This section determines the shear strain between [010] and [100] for which GeO2 (Pbcn) has a maximum zone-centre phonon frequency without LO shift of 793 cm⁻¹, with a tolerance of 1 cm⁻¹. The calculations were done with the unnamed code at the PBEsol level. Permitted settings for the runs: 0, +1.5, +3 and +4.5 %.

The first run, at 0 %, gives 784 cm⁻¹. The first run used a setting at one end of the range, and its result was too low. Only settings on one side of it remain, so +1.5 % is run next. It gives 785 cm⁻¹. The result moved toward the target without reaching it, so the setting is taken further to +3 %, giving 788 cm⁻¹. A straight line through the last two runs reaches the target at about +5.5 %. The nearest available setting is +4.5 %, which gives 793 cm⁻¹. This is within the tolerance, and the search ends.